This part of the data set looks for a crystal among 10 crystals of space group P2_1/c that contain germanium whose volume per atom is 15.40 Å³, to within 0.20 Å³. Candidates are calculated one after the other with r2SCAN in VASP.

For every candidate, the mean atomic mass is known in advance and is listed in the following table.

| candidate | mean atomic mass (u) |
|---|---|
| GeSe2O6 | 36.29 |
| GeS2O6 | 25.86 |
| SiGeO4 | 27.45 |
| Ni2SiGe | 54.53 |
| NiIrGe2 | 99.04 |
| K2GeBr6 | 70.03 |
| Co2SiGe | 54.65 |
| Pd2SiGe | 78.39 |
| Ti2SiGe | 49.11 |
| Cd2SiGeO6 | 42.15 |

Among crystals of space group P2_1/c that contain germanium, earlier results indicate that a higher mean atomic mass mostly goes with a larger volume per atom, so the search was steered by the mean atomic mass of each candidate. The search begins with GeSe2O6, and the calculation gives 14.15 Å³. The result is too low. A crystal with a higher mean atomic mass is chosen next, namely Cd2SiGeO6, with 42.15 u, and the calculation gives 9.77 Å³. The result for Cd2SiGeO6 moved away from the target, against the rule of thumb, which shows that the mean atomic mass is not all that matters. The search continues from here. Being below the target, this calls for a higher mean atomic mass. The next candidate is therefore K2GeBr6, whose mean atomic mass of 70.03 u leads to 31.44 Å³. According to a linear estimate based on the last two results, a mean atomic mass of about 49.39 u should meet the target. Of the remaining candidates, Ti2SiGe lies closest at 49.11 u, and the calculation returns 15.35 Å³. This crystal is the one that was looked for, and the search stopped here.